We look for the share of Cs replaced by K that gives CsRbBr2 (P4/mmm) a lattice parameter c of 8.481 Å, within 0.020 Å, using PBE calculations in the unnamed plane-wave code. You may choose from 0, 33.3, 66.7 and 100 %, and no other settings are possible.

A first calculation at 100 % yields 8.248 Å. Since the starting setting was an extreme one and its result came out too low, the search can only move in one direction. Trying 66.7 % gives 8.375 Å. The last two runs, joined by a straight line, point to about 39 %. At 33.3 %, the nearest setting available, the result is 8.491 Å. That is close enough to 8.481 Å: 33.3 % gives 8.491 Å, and three runs were needed.